Finding a target Young's modulus among crystals that contain germanium

We search among 12 crystals that contain germanium for one with a Young's modulus of 144.0 GPa. A difference of 6.0 GPa is allowed. Each candidate is calculated in turn with SevenNet-l3i5 in SevenNet. We already have the volume per atom for all candidates from earlier calculations. They are listed below.

```
candidate            volume per atom (Å³)
Si11Ge3 (R3m)                      21.102
Ni3RuSi3Ge (Pm)                    13.029
La2MnCoSiGe (Pmm2)                 20.588
NiRuGe2 (Pmn2_1)                   14.486
Si4GeC5 (I-4)                      10.860
Ge3Bi2Te3Se3 (C2/m)                29.038
Co2Ni2SiGe3 (Pm)                   13.036
ZrTiSi3Ge (C2)                     15.787
Ta3Si5Ge (C2)                      14.975
Mn3Fe3Ge2 (R-3m)                   11.847
Pd4Pt2Si2Ge (Amm2)                 15.033
CoNiPt2Ge4 (Pm)                    15.077
```

Among crystals that contain germanium, a larger volume per atom mostly goes with a lower Young's modulus. Earlier results show this. It guides our choice.

The first candidate is Mn3Fe3Ge2. Its Young's modulus comes out as 188.3 GPa. This lies above the target. So we move to a larger volume per atom. Pd4Pt2Si2Ge has 15.033 Å³ and gives 88.7 GPa. Linear estimate puts the volume per atom at about 13.264 Å³, so Co2Ni2SiGe3 (13.036 Å³) is next. It gives 112.4 GPa. The value is below the target. Next comes Ni3RuSi3Ge, whose volume per atom is smaller at 13.029 Å³. The result is 140.9 GPa. It is within the tolerance, so the search ends with this crystal.